How to search crystals that contain tantalum for a target density of states near the Fermi level

Among 11 crystals that contain tantalum, we look for one whose density of states near the Fermi level comes to 0.35 states/eV per atom, allowing 0.02 states/eV per atom either way. We calculate the density of states near the Fermi level with revPBE in GPAW, one crystal at a time. The atomic positions and cell shapes come from an earlier relaxation with PBEsol. For each candidate, the mean atomic mass is already available. The table below lists it.

| candidate | structure | mean atomic mass (u) |
|---|---|---|
| Ta2CrC3 | Immm | 75.0 |
| TaNb2Re | P2/m | 138.2 |
| Ta2NbN3 | P-6 | 82.8 |
| Zr2TiTaSi4 | Pm | 65.5 |
| ZrTaWC3 | P3m1 | 82.0 |
| Ta2CuRu | I4/mmm | 131.6 |
| TiTaSe4 | Cmmm | 90.8 |
| TiTaSi2Ge2 | C2 | 71.7 |
| Ta2NbGe6 | C222 | 99.0 |
| TaNbS2F4 | P4/mmm | 51.7 |
| TaNbMo2 | P2/m | 116.4 |

When we choose among the candidates, a pattern from earlier results helps. In crystals that contain tantalum, those with a higher mean atomic mass mostly also have a higher density of states near the Fermi level.

To begin, we calculate TaNbMo2 and obtain a density of states near the Fermi level of 0.65 states/eV per atom. To bring the value down, a crystal with a lower mean atomic mass is needed. TiTaSi2Ge2, with a mean atomic mass of 71.7 u, gives 0.28 states/eV per atom. The last two results define a straight line, and that line meets the target at a mean atomic mass of about 80.2 u. Of the remaining candidates, ZrTaWC3, with 82.0 u, is the best match. It gives 0.34 states/eV per atom. This falls within the tolerance, so the search is complete after three runs, and this crystal is our answer.